# Search among crystals that contain gallium for a wanted minimum direct gap

Calculations with SCAN+rVV10 in VASP were run one candidate at a time to find which of 12 crystals that contain gallium had a minimum direct gap of 1.57 eV, within 0.07 eV. Before the search began, we collected the volume per atom of each candidate from earlier calculations, as shown in the table.

```
candidate  structure  volume per atom (Å³)
GaN         wurtzite                11.350
GaAgTe2        I-42d                29.853
GaSe             R3m                24.391
AlGaIn4N6       P3m1                13.882
AlGaBP3         P3m1                17.337
Al2GaInP4       P3m1                21.466
AlGaSe2       I4/mcm                23.341
AlGaTlP3        P3m1                22.230
GaSe           P-6m2                24.567
Ga4SbAs2P      P-42m                23.287
GaAl3As4       P-43m                22.680
Al2GaP3         Imm2                20.273
```

The choice of the next candidate followed earlier results for crystals that contain gallium, in which a larger volume per atom was mostly accompanied by a smaller minimum direct gap.

Al2GaP3 was taken first, and its minimum direct gap came out at 2.15 eV.

The result was above the target, and we moved to a larger volume per atom with GaSe (P-6m2) (24.567 Å³), which gave 1.28 eV.

Drawing a straight line through the last two results gave a volume per atom of about 23.136 Å³ for the target. We chose Ga4SbAs2P, whose volume per atom of 23.287 Å³ was nearest among those left, and obtained 0.36 eV.

With Ga4SbAs2P, the result moved away from the target although the rule of thumb suggested otherwise, so the volume per atom was not the only factor at work. The search continued. Because the last result was too low, Al2GaInP4, with a smaller volume per atom of 21.466 Å³, was calculated next and gave 1.52 eV.

That result matched 1.57 eV within the tolerance, so the search stopped after four runs.